For HgS (zinc blende), the task is to find the isotropic strain at which the volume per atom comes to 28.88 Å³, give or take 0.20 Å³. The runs were done with PBE in the unnamed plane-wave code. Since the calculations can only be done at -3, -2.5, -2, -1.5, -1, -0.5, 0, +0.5, +1, +1.5, +2, +2.5 and +3 %, the question really comes down to which of these settings gets closest.

At -3 %, the starting point, the result is 24.54 Å³.

The current result is too low, and a stretched lattice has more volume per atom. Putting those two together, the next setting to try was -0.5 %. It gave 26.49 Å³.

If the value changed linearly, the target would be reached near +2.56 %. So the next run is at +2.5 %, the nearest setting available, giving 28.95 Å³.

Since this is within the tolerance, the search is finished, with three runs in total.